Among 13 crystals of space group P3m1 that contain sulfur, one with a maximum zone-centre phonon frequency without LO shift of 293.52 cm⁻¹ (tolerance 10.00 cm⁻¹) is sought. Each candidate is calculated in turn with MACE-MPA-0 in MACE. Known bulk moduli of the candidates, from earlier calculations:

| candidate | bulk modulus (GPa) |
|---|---|
| Zn5Hg3S8 | 60.30 |
| Mg2HgS3 | 53.52 |
| Hg6TeSe4S | 39.50 |
| MgZn5TeS5 | 56.76 |
| MgZnCd2S4 | 54.59 |
| Be2CdHgS4 | 61.96 |
| MgHgS2 | 50.65 |
| Zn2BeHgS4 | 68.11 |
| Cu4SeS3 | 70.65 |
| Mn2HgS3 | 37.76 |
| MgCdSeS | 46.42 |
| Zn2CdHgS4 | 56.69 |
| ScAgSO | 71.28 |

The choice is guided by earlier results for crystals of space group P3m1 that contain sulfur: a higher bulk modulus mostly means a higher maximum zone-centre phonon frequency without LO shift. Start with Be2CdHgS4: 586.95 cm⁻¹. Too high. Next is Mn2HgS3, whose bulk modulus is lower (37.76 GPa). Result: 275.67 cm⁻¹. A straight line through the last two results puts the target at a bulk modulus of about 39.15 GPa. Nearest among those left is Hg6TeSe4S (39.50 GPa), which gives 220.83 cm⁻¹. The rule of thumb fails for Hg6TeSe4S: its result is further from the target. Bulk modulus does not settle it, so the search continues. To raise the result, we selected a crystal with a higher bulk modulus: MgCdSeS, at 46.42 GPa. Its calculation yields 277.84 cm⁻¹. By a straight line through the last two results, the target lies at a bulk modulus of about 48.32 GPa, so MgHgS2 (50.65 GPa) is next: 301.13 cm⁻¹. This is the crystal sought. The search took five runs.